At what biaxial strain in its plane does the film height of Ga2In4Se5S (single layer) reach 5.42 Å, within 0.01 Å? We answer this with MACE-MPA-0 calculations in MACE. Keep the available settings in mind. They are -1.5, -0.75, 0, +0.75 and +1.5 %, and nothing in between.

The first run, at 0 %, gives 5.39 Å. Too low. We do not yet know which way the setting should move. A second run at −1.5 % gives 5.45 Å. Using a straight line through the last two runs, we expect the target near −0.75 %. The closest setting is −0.75 %, and it gives 5.42 Å. That is within the tolerance, so the search stops here.